Target minimum direct gap of GaN (wurtzite) and the corresponding biaxial strain in the (0001) plane

The question is at which biaxial strain in the (0001) plane the minimum direct gap of GaN (wurtzite) comes to 2.46 eV, within 0.03 eV. It was answered by calculations with HSE06@PBE using GPAW 26.7.0. Before the present calculations, all structures had been relaxed using PBE. Only the values 0, +1.5, +3 and +4.5 % can be sampled in the calculations.

At +4.5 %, the first calculation yielded 2.24 eV. With the first run placed at the end of the range and its value found to be too low, the settings on one side were excluded. The calculation at +1.5 % followed and gave 2.72 eV. A straight line through the last two runs reaches the target at about +3.1 %. The nearest available setting, +3 %, gave 2.48 eV. The value agrees with the target of 2.46 eV within the tolerance, and the search was therefore stopped after three runs.

All runs are summarized below in chronological order.

```
strain (%)  minimum direct gap (eV)
4.5                            2.24
1.5                            2.72
3                              2.48
```